Using MACE-MPA-0 in MACE, we searched among 12 films with (10-10) faces that contain molybdenum for one whose surface energy is 3.6 J/m², allowing a deviation of 0.1 J/m², and calculated the candidates one by one.

For each of the candidates, the mean nearest-neighbour distance is available from previous calculations, as shown below.

| candidate | crystal structure | film | mean nearest-neighbour distance (Å) |
|---|---|---|---|
| TiMoN2(10-10) | P-3m1 | 12.3 Å | 2.09 |
| MoP(10-10) | NiAs type | 11.1 Å | 2.40 |
| Mo3P2C(10-10) | R32 | 6.2 Å | 2.20 |
| WMo2(10-10) | CdI2 type | 11.5 Å | 2.66 |
| WMoC2(10-10) | P-3m1 | 10.1 Å | 2.16 |
| Ti3Al2Mo(10-10) | P-3m1 | 11.6 Å | 2.67 |
| MoN(10-10) | P6_3/mmc | 9.8 Å | 2.12 |
| IrMo(10-10) | R-3m | 5.5 Å | 2.64 |
| WMoGe2(10-10) | P-3m1 | 10.9 Å | 2.55 |
| NbMo2(10-10) | P-3m1 | 15.5 Å | 2.68 |
| Al5Mo(10-10) | P6_322 | 8.5 Å | 2.67 |
| W2Mo(10-10) | P-3m1 | 15.4 Å | 2.69 |

For films with (10-10) faces that contain molybdenum, previous results indicate that the surface energy tends to be higher where the mean nearest-neighbour distance is larger, and the choice of the next candidate followed this trend.

A first calculation, for TiMoN2(10-10), yielded a surface energy of 1.1 J/m².

This is too low, so we turned next to a crystal with a larger mean nearest-neighbour distance, namely NbMo2(10-10), whose mean nearest-neighbour distance is 2.68 Å. It gave 3.0 J/m².

As that fell short of the target, W2Mo(10-10) followed, a crystal with a larger mean nearest-neighbour distance (2.69 Å), and it gave 3.6 J/m².

The search therefore stopped with this crystal as the one being looked for.